Task: find the strain along [110] under uniaxial stress at which LaNdCuO4 (I4mm) has a density of 7.05 g/cm³ (tolerance 0.01 g/cm³). Method: PBE, in VASP 6.6.1. Runs can be made only at -2.4, -1.6, -0.8 and 0 %.

Run 1 (-0.8 %): 7.02 g/cm³. The value is too low. Given that stretching a crystal usually lowers its density, the appropriate next setting is -1.6 %. The run with -1.6 % gives 7.05 g/cm³. This is within the tolerance, and the search ends.